To locate the biaxial strain in the (100) plane at which Cu3Au7 (C2) attains a volume per atom of 16.677 Å³ within 0.030 Å³, we performed SevenNet-l3i5 calculations in SevenNet 0.13.0 at several settings. Within the present set of calculations, the setting can take only the values -3, -1.5, 0, +1.5 and +3 %, and values in between are not accessible.

A first calculation at 0 % gives a value of 16.481 Å³.

As the current result is too low and stretching a crystal usually gives it more volume, the search continues on the side this indicates, with +1.5 %. That run gives 16.662 Å³.

With this value inside the tolerance, the search is complete after two runs.